### Volume per atom of HfO2 (I4_1/amd) as a function of biaxial strain in the (001) plane

At which biaxial strain in the (001) plane does the volume per atom of HfO2 (I4_1/amd) reach 13.842 Å³, within 0.010 Å³? Calculations with PBE in VASP 6.6.1 answer this. We can run at -3, -2, -1 and 0 %. No other settings are possible.

We start at 0 %. The result is 14.143 Å³. The current value is too high. The next setting follows from physics, because stretching a crystal usually gives it more volume. We choose −1 %. It yields 14.039 Å³. A straight line through the two latest points suggests −2.9 %. Running at −3 %, as close as the settings allow, gives 13.844 Å³. The result lies within the tolerance. No further runs are needed.